On the biaxial strain in the (111) plane needed for a given density in TiRu (CsCl type)

The question here is the biaxial strain in the (111) plane at which TiRu (CsCl type) attains a density of 8.401 g/cm³, within 0.020 g/cm³, and it is answered by calculations with MACE-MPA-0 in MACE 0.3.16. Runs could be performed at 0, +1.2, +2.4 and +3.6 % and at no other settings.

A first calculation at +2.4 % gives 8.282 g/cm³. Here the value was too low, and stretching a crystal usually lowers its density. The next setting chosen on that basis was +1.2 %, giving 8.389 g/cm³. Since this is within the tolerance of the target value, the search was complete after two runs.